**Choosing pressure to set the volume per atom of LaYCr2O6 (R3)**

Using PBE in GPAW, I look for the pressure at which LaYCr2O6 (R3) reaches a volume per atom of 11.414 Å³, within 0.020 Å³. I can run calculations only at the following settings: 0, 2.5, 5 and 7.5 GPa.

Starting at 0 GPa, I get 11.607 Å³. So far the result is too high. Because pressure lowers the volume per atom, the next run used 5 GPa. It gives 11.261 Å³. A linear estimate from the two latest runs gives about 2.8 GPa. The closest setting I can use is 2.5 GPa. It gives 11.426 Å³. This run, at 2.5 GPa with 11.426 Å³, meets the target. I stop here after three runs.

The table below lists every run described above, in the order I made them.

| pressure (GPa) | volume per atom (Å³) |
|---|---|
| 0 | 11.607 |
| 5 | 11.261 |
| 2.5 | 11.426 |